We look among 12 crystals of three elements for a transverse speed of sound of 4.118 km/s within 0.100 km/s, calculating one candidate after another with PBE in SIESTA.

Known mean nearest-neighbour distances of the candidates, from earlier calculations:

```
candidate                  mean nearest-neighbour distance (Å)
RbK3H4 (Pm-3m)                                          2.9031
La2Ir2I (P6_3/mmc)                                      2.9806
TiMoSi2 (P-6m2)                                         2.5927
InAg2Sn (Cmmm)                                          3.1214
GaIn2Sb3 (Cc)                                           2.7634
NaInSe2 (R-3m)                                          2.8800
Sr4Sb2O (I4/mmm)                                        2.8689
KTaO3 (cubic perovskite)                                2.1771
Li2LaGa (Heusler)                                       2.9950
HgCdTe2 (R3m)                                           2.8738
SrZrO3 (cubic perovskite)                               2.2605
CuSnP2 (I-42d)                                          2.3667
```

For crystals of three elements, earlier results link a larger mean nearest-neighbour distance mostly to a lower transverse speed of sound. The next candidate is picked accordingly. First: RbK3H4, giving 2.408 km/s. Below the target, so a smaller mean nearest-neighbour distance is needed: CuSnP2, at 2.3667 Å, gives 2.090 km/s. The result for CuSnP2 moved away from the target, against the rule of thumb, so mean nearest-neighbour distance is not all that counts. The search continues. To bring the value up, the next crystal needed a smaller mean nearest-neighbour distance. I took KTaO3, with 2.1771 Å, and the result was 4.263 km/s. Linear estimate from the last two results: mean nearest-neighbour distance about 2.1898 Å. Closest remaining: SrZrO3 at 2.2605 Å, result 4.167 km/s. The result meets 4.118 km/s within the tolerance, and this crystal is the one looked for.